Locating a chosen band gap among crystals that contain tin

Which of 16 crystals that contain tin has a band gap of 2.11 eV, within 0.10 eV? To find out, the band gap is calculated with WC in GPAW for one candidate at a time. Geometries were taken from an earlier relaxation with r2SCAN. Already available for all candidates is the mean atomic mass, listed in the following table.

| candidate | mean atomic mass (u) |
|---|---|
| Ba3HfSn2O9 (P4/mmm) | 64.8 |
| Ti2SnPb3O9 (Pm) | 65.3 |
| CuAgSnBi (P3m1) | 124.8 |
| Hf2GeSnO8 (Cmmm) | 56.4 |
| HfSn3O8 (P2) | 55.2 |
| SiGeSn2O8 (Cmm2) | 38.8 |
| ScAgSn (half-Heusler) | 90.5 |
| GeSn3Se4 (I4/mmm) | 93.1 |
| Au3SiSn3 (Cm) | 139.3 |
| HfSnO4 (I4_1/amd) | 60.2 |
| CsSnI2Cl (P4/mmm) | 108.2 |
| Tl2SnI6 (Fm-3m) | 143.2 |
| SnSiO4 (P-42_1m) | 35.1 |
| NbAlSn2O6 (Amm2) | 45.3 |
| Hf4GeSn3 (P-43m) | 142.8 |
| Ba2ZrSnO6 (Fm-3m) | 58.1 |

In the search that follows, one guide is the trend seen earlier for crystals that contain tin: where the mean atomic mass is higher, the band gap is mostly smaller.

The search starts with GeSn3Se4. Its band gap is 0.00 eV. Below the target as it is, this result calls for a crystal with a lower mean atomic mass. The choice falls on SnSiO4, with 35.1 u, which gives 2.09 eV. Since this falls within the tolerance, the search is complete and this crystal is the answer.